# A target minimum direct gap among crystals that contain zinc

We search 9 crystals that contain zinc for a minimum direct gap of 0.62 eV, within 0.06 eV, calculating one candidate at a time with WC in FLEUR MaX-R8.1. The geometries were taken from an earlier relaxation with r2SCAN, a method different from the one used here.

The table below gives the mean atomic mass of each candidate, which is already known.

| candidate | structure | mean atomic mass (u) |
|---|---|---|
| Zn5SeS4 | I-4m2 | 53.4 |
| Zn2Cd2Te2SeS | Pmm2 | 90.2 |
| MgZnTe2 | R3m | 86.2 |
| MgZn2O3 | P-3m1 | 33.8 |
| Zn2TeS | R3m | 72.6 |
| Zn3BeS4 | P-43m | 41.7 |
| ZnSiAsP | I2_12_12_1 | 49.8 |
| MgZn2O3 | P3m1 | 33.8 |
| ZnCdTe2 | P3m1 | 108.2 |

To decide which candidate to try, we rely on earlier results for crystals that contain zinc, in which those with a higher mean atomic mass mostly have a smaller minimum direct gap.

The search starts with MgZnTe2, for which the result is 1.23 eV. The result is too high, so we pick ZnCdTe2, which has a higher mean atomic mass of 108.2 u. Its calculation gives 0.60 eV. The search is thus finished after two runs, since this crystal is the one we set out to find.